We are looking for a crystal among 10 crystals that contain barium with a maximum zone-centre phonon frequency without LO shift of 256.3 cm⁻¹, give or take 30.0 cm⁻¹. Each candidate is calculated in turn with HSE06 in the unnamed plane-wave code.

For each candidate, the mean nearest-neighbour distance is already known from earlier calculations:

<table>
<tr><th>candidate</th><th>structure</th><th>mean nearest-neighbour distance (Å)</th></tr>
<tr><td>Ba3Ni</td><td>Cmmm</td><td>3.0893</td></tr>
<tr><td>Ba2ZrTaO6</td><td>Fm-3m</td><td>2.2104</td></tr>
<tr><td>Ba3Co</td><td>Cmmm</td><td>3.0035</td></tr>
<tr><td>Ba2ScRuO6</td><td>Fm-3m</td><td>2.1494</td></tr>
<tr><td>Ba2GeO4</td><td>I4/mmm</td><td>2.1452</td></tr>
<tr><td>Ba2LaTaO6</td><td>C2/m</td><td>2.1756</td></tr>
<tr><td>Ba2LaRuO6</td><td>P-1</td><td>2.1485</td></tr>
<tr><td>BaMgSi3</td><td>I-4m2</td><td>2.8140</td></tr>
<tr><td>BaGa2</td><td>P6/mmm</td><td>2.9188</td></tr>
<tr><td>BaSi2</td><td>CdI2 type</td><td>2.7302</td></tr>
</table>

For crystals that contain barium, earlier results suggest that the mean nearest-neighbour distance and the maximum zone-centre phonon frequency without LO shift tend to move in opposite directions: a larger mean nearest-neighbour distance mostly means a lower maximum zone-centre phonon frequency without LO shift. That guides which candidate to try.

Starting with BaSi2, we get 411.4 cm⁻¹.

Too high, so the next candidate should have a larger mean nearest-neighbour distance. We take Ba3Co (3.0035 Å) and get 103.3 cm⁻¹.

Drawing a straight line through the last two points, the target should be near a mean nearest-neighbour distance of 2.8678 Å. We take BaGa2 (2.9188 Å), the nearest one left, and get 187.0 cm⁻¹.

A straight line through the last two results puts the target at a mean nearest-neighbour distance of about 2.8487 Å. Of the candidates left, BaMgSi3 comes nearest (2.8140 Å), and it gives 333.5 cm⁻¹.

We stopped here without a match. Going by the results so far and the rule we searched with, the crystal we want should have a mean nearest-neighbour distance between 2.8140 Å and 2.9188 Å, but none of the untried candidates falls in that range. The closest we got was BaGa2, at 187.0 cm⁻¹.